**Adjustment of strain along [110] under uniaxial stress toward a set volume per atom for NiSi3P4 (I-42m)**

At which strain along [110] under uniaxial stress does the volume per atom of NiSi3P4 (I-42m) come to 17.17 Å³, within 0.02 Å³? This was answered with LDA calculations in CP2K. Runs were possible only at 0, +1.5, +3 and +4.5 %.

The search started at +1.5 %, which gave 16.95 Å³. The value so far was too low. Since stretching a crystal usually gives it more volume, the next run used +3 %, which gave 17.07 Å³. A straight line through the two latest runs gave about +4.3 % for the target, so the next run was at +4.5 %, the closest available. It gave 17.18 Å³. The tolerance was met at this point, and the search for 17.17 Å³ was complete.